**Li6BrClO2 (P4/mmm): determination of the biaxial strain in the (001) plane that yields a target density**

The target is a density of 2.735 g/cm³ for Li6BrClO2 (P4/mmm), with an accepted deviation of 0.007 g/cm³. The required biaxial strain in the (001) plane is found from a series of PBEsol calculations in the unnamed plane-wave code. Runs are restricted to the settings -2, -1, 0, +1 and +2 %.

A first calculation at -1 % yields 2.703 g/cm³. The value obtained so far is too low. Since stretching a crystal usually lowers its density, the next run is made with -2 %, which gives 2.738 g/cm³. The target is thereby met within the tolerance, so no further runs are made.